The task: find, among 9 crystals that contain hydrogen, a crystal whose mean nearest-neighbour distance is 1.22 Å, within 0.01 Å. Each candidate gets its own rVV10 calculation in the unnamed code. The mean atomic mass is known for all candidates. The table collects it.

\begin{tabular}{lrr}
\hline
candidate & structure & mean atomic mass (u) \\
\hline
SiH9C3Cl & P2\_1/m & 7.76 \\
NiH12C12N2Cl4 & P-1 & 12.41 \\
H2C7S6 & P-1 & 18.56 \\
Te4H6C13 & P-1 & 29.24 \\
GeH9C3Cl & P2\_1/m & 10.94 \\
Te6H2C7 & P-1 & 56.78 \\
H2SeC6S2I2 & P-1 & 36.23 \\
CdH14C14N2Cl2O & P-1 & 12.05 \\
SnH9C3Cl & P2\_1/m & 14.23 \\
\hline
\end{tabular}

Among crystals that contain hydrogen, a higher mean atomic mass mostly goes with a larger mean nearest-neighbour distance, according to earlier results. This guides our next pick.

We start with H2C7S6, whose mean nearest-neighbour distance comes out at 1.45 Å. Since the value lies above the target, we move to a lower mean atomic mass and take SiH9C3Cl, at 7.76 u. It yields 1.23 Å. With this crystal the search is complete after two runs, since it is the one we are looking for.